## The biaxial strain in the (001) plane that gives MgF2 (rutile) a chosen volume per atom

The question here is at which biaxial strain in the (001) plane the volume per atom of MgF2 (rutile) reaches 10.74 Å³, within 0.02 Å³. It is answered with PBEsol calculations in VASP. For this question the available runs cover -3, -2, -1 and 0 % only.

Starting at 0 %, the calculation gives 10.89 Å³.

The value so far is too high, and since stretching a crystal usually gives it more volume, the next setting to try is -1 %, which gives 10.75 Å³. The result lies within the allowed deviation from the target, so the search ends after two runs.